Finding the pressure at which HfN (rock salt) has the desired volume per atom

For HfN (rock salt), the pressure is sought at which the volume per atom equals 11.53 Å³ to within 0.01 Å³. The calculations use r2SCAN in the unnamed plane-wave code. Calculations are possible at 0, 1.5, 3 and 4.5 GPa and at no other settings.

The first run, at 3 GPa, gives 11.46 Å³.
As pressure lowers the volume per atom, and the present result is too low, the setting 1.5 GPa lies on the appropriate side. Its run gives 11.52 Å³.
The target is 11.53 Å³, and this result falls within the tolerance. The search ends after two runs.